This search seeks the pressure at which the density of ZrO2 (fluorite) equals 6.381 g/cm³ within 0.010 g/cm³, computed with r2SCAN+rVV10 in VASP. Calculations are available only at 0, 3, 6 and 9 GPa.

Starting at 0 GPa gives 6.238 g/cm³. With the value too low, the next step follows from physics: pressure raises the density. Hence 6 GPa, giving 6.376 g/cm³. This satisfies the tolerance, and the search is complete after two runs.